Calculations with PBE in VASP are used to find the strain along [1-100] under uniaxial stress at which the volume per atom of TaWC2 (P3m1) comes to 13.40 Å³, to within 0.01 Å³. Calculations are available only at -3.6, -2.4, -1.2 and 0 %.

A first calculation at 0 % yields 13.52 Å³. The value obtained so far is too high. Since stretching a crystal usually gives it more volume, the next setting is −1.2 %, which gives 13.49 Å³. The change was in the right direction, though insufficient. Continuing further, a run at −3.6 % gives 13.41 Å³. With this result inside the tolerance, the search is complete after three runs.